For TiGeO4 (P-42_1m), the biaxial strain in the (001) plane was sought at which the density equalled 5.177 g/cm³ to within 0.010 g/cm³. The density was calculated with rigid-ion Morse using LAMMPS. Runs were possible only at the following settings: -2.25, -1.5, -0.75 and 0 %.

The first run, at 0 %, gave 5.147 g/cm³.

The current value was too low, and because stretching a crystal usually lowers its density, the search turned to the side this implied. At -0.75 % the result was 5.200 g/cm³. Between the neighbouring settings -0.75 % and 0 % the value passed the target of 5.177 g/cm³, yet both results remained outside the tolerance. Setting -0.75 % gave the closest value, 5.200 g/cm³, and a straight line through the two results reached the target near -0.42 %.